# YAlO3 (R32): mean nearest-neighbour distance against pressure

Question: at which pressure does the mean nearest-neighbour distance of YAlO3 (R32) reach 2.0044 Å, within 0.0010 Å? We answer this with r2SCAN calculations in the unnamed code. Only the settings 0, 2, 4, 6 and 8 GPa are available for runs.

The search begins at 0 GPa, with a result of 2.0073 Å. The search stands at a value that is too high. It is known that pressure usually brings the atoms closer together. Following that, the next setting is 4 GPa. It gives 1.9927 Å. The target lies between the results at 0 GPa and 4 GPa. So the next run is at 2 GPa, between them. It gives 1.9998 Å. 0 GPa and 2 GPa are neighbours among the available settings. Their results bracket the target of 2.0044 Å. Neither result is close enough. The better of the two is 0 GPa, which gives 2.0073 Å. On a straight line between them, the target would sit at about 0.8 GPa.